## Screening crystals that contain lead for a chosen value of the formation energy

Among 9 crystals that contain lead, the aim is to find one with a formation energy of -0.321 eV/atom, within 0.080 eV/atom, calculating one candidate at a time with PBEsol in ABINIT.

Earlier calculations give the mean nearest-neighbour distance of each candidate, as listed below.

| candidate | mean nearest-neighbour distance (Å) |
|---|---|
| Sr2TiPbO6 (I4/m) | 2.0950 |
| SiPb (CsCl type) | 3.0983 |
| HfSnPb2O6 (R3m) | 2.1179 |
| BaZr2PbO6 (Pmm2) | 2.1791 |
| TiSiPb2O6 (Fm-3m) | 2.0125 |
| ScNbPb2O6 (P4/mmm) | 2.1353 |
| ZrTiPb2O6 (R3m) | 2.0577 |
| MgPb2SeS2 (P-3m1) | 2.8331 |
| MgPbSe2 (P3m1) | 2.6617 |

As earlier results for crystals that contain lead show, those with a larger mean nearest-neighbour distance tend to have a higher formation energy, which serves as a guide in choosing candidates.

1. For ZrTiPb2O6, the first candidate, the formation energy comes out as -2.451 eV/atom.
2. Too low a result points to a larger mean nearest-neighbour distance, and SiPb, at 3.0983 Å, is calculated next, yielding 0.530 eV/atom.
3. Drawing a straight line through the last two results places the target near a mean nearest-neighbour distance of 2.8012 Å. The closest remaining candidate is MgPb2SeS2, with 2.8331 Å, which yields -0.791 eV/atom.

Taken together, the three runs narrow the expected mean nearest-neighbour distance of the wanted crystal to the range between 2.8331 Å and 3.0983 Å, with -0.321 eV/atom as the aim. None of the candidates not yet tried lies in that range, so the search stops here. The closest value obtained was -0.791 eV/atom, for MgPb2SeS2.